Which strain along [0001] under uniaxial stress gives Al2AsP (P3m1) a minimum direct gap of 2.697 eV, within 0.020 eV? Runs with G0W0@PBE in VASP settle this. The crystal structures had previously been relaxed with PBEsol. Calculations can only be run at the following settings: -3, -2, -1 and 0 %.

A first calculation at 0 % yields 2.777 eV.

The first run, at the outermost setting, gave a value that is too high. With that, the search can only move in one direction. Next comes −2 %, with a result of 2.637 eV.

A linear estimate from the last two runs puts the target near −1.1 %. We take the closest setting, −1 %, and obtain 2.709 eV.

That lies within the tolerance, and the search is complete after three runs.